Using PBE in Quantum ESPRESSO, we calculate the density of 11 crystals that contain beryllium one at a time until one lies within 0.100 g/cm³ of 4.045 g/cm³. Each candidate's mean atomic mass is already available. The table lists it.

```
candidate	mean atomic mass (u)
Be3CdS4 (P3m1)	33
BeNi (CsCl type)	34
MgBeO2 (Cm)	16
Be5Pd (F-43m)	25
Be4TeS7 (F-43m)	32
Be2TeS (P-4m2)	44
BeAu (CsCl type)	103
Be4TeSe7 (F-43m)	60
Li2Be2TeC (P4mm)	29
BePdF6 (R-3)	29
Be2CdGe2 (P4/nmm)	55
```

The search is guided by earlier results for crystals that contain beryllium: where the mean atomic mass is higher, the density is mostly higher too.

1. The search begins with Be4TeS7, which gives 2.655 g/cm³.
2. We need a higher value and therefore a higher mean atomic mass. The next candidate, Be2TeS (44 u), yields 4.005 g/cm³.

This crystal is the one that was looked for, and the search ends.